# Screening crystals that contain erbium by maximum zone-centre phonon frequency without LO shift

This search runs through 15 crystals that contain erbium, one calculation at a time, until one has a maximum zone-centre phonon frequency without LO shift of 376.48 cm⁻¹, within 30.00 cm⁻¹. All calculations use MACE-MPA-0 in MACE. Here is the volume per atom for each candidate, as found in earlier calculations.

| candidate | structure | volume per atom (Å³) |
|---|---|---|
| ErNbC2 | R-3m | 13.1 |
| Er3InN | Pm-3m | 21.7 |
| ErWO4 | Cmmm | 13.3 |
| ErNiRuSi2 | I-4m2 | 15.7 |
| ErCd | CsCl type | 25.6 |
| ErTlTeSe | R3m | 32.0 |
| ErTaO4 | I-4m2 | 14.8 |
| ErAs | rock salt | 24.0 |
| ErNbO2 | R-3m | 12.3 |
| ErLu | WC type | 29.8 |
| ErP2 | P6/mmm | 17.7 |
| ErVO4 | I-4m2 | 13.7 |
| ErNbO4 | I-4m2 | 15.0 |
| ErNbO4 | Cmmm | 13.5 |
| ErNi4Ag | F-43m | 14.0 |

Among crystals that contain erbium, a larger volume per atom has mostly gone together with a lower maximum zone-centre phonon frequency without LO shift in earlier results, and the search makes use of this.

Starting with ErNbC2, we find a maximum zone-centre phonon frequency without LO shift of 563.50 cm⁻¹. To bring the value down toward the target, we take ErNiRuSi2, with a larger volume per atom of 15.7 Å³. Its result is 386.16 cm⁻¹. This is close enough to the target of 376.48 cm⁻¹, so this crystal is the one the search was looking for, found after two runs.